## Share of Ga replaced by B as a control on the volume per atom of GaAs (zinc blende)

Which share of Ga replaced by B gives GaAs (zinc blende) a volume per atom of 22.71 Å³, within 0.50 Å³, is the question here, and calculations with PET-OMAD-S in UPET 0.3.1 settle it. We restrict the runs to 0, 25, 50, 75 and 100 %, and no intermediate settings are computed.

Starting at 50 %, we find 17.80 Å³. We need a second point to find the direction, as the result is too low. At 0 %, the calculation yields 22.71 Å³. This meets the target of 22.71 Å³ within the tolerance, so no further runs are needed.